To find the biaxial strain in the (10-10) plane for which the volume per atom of LaYSc2O6 (P-3m1) equals 14.97 Å³ within 0.02 Å³, we run a series of PBE calculations in VASP. Runs are only possible at the following settings: 0, +1, +2 and +3 %.

Our first run is at 0 % and gives 14.52 Å³.

It is well established that stretching a crystal usually gives it more volume. With the current value too low, the sensible next choice is +1 %, and it yields 14.66 Å³.

From a linear estimate based on the last two runs, the target lies at about +3.2 %. Running at +3 %, the nearest available setting, yields 14.96 Å³.

That is within the tolerance, so the search stops here.